At which biaxial strain in the (10-10) plane does the mean nearest-neighbour distance of Ta4CrC5 (R-3m) come to 2.175 Å, within 0.001 Å? This is determined here by calculations with PBEsol, carried out in VASP. Runs can be performed at -1.5, -1, -0.5 and 0 %, and at no settings in between.

We start at −0.5 %, where the calculation yields 2.168 Å.

At this point the result is too low. It is known that stretching a crystal usually moves its atoms apart. This points the search toward 0 %, where the value is 2.175 Å. Since this falls within the tolerance, the search is finished.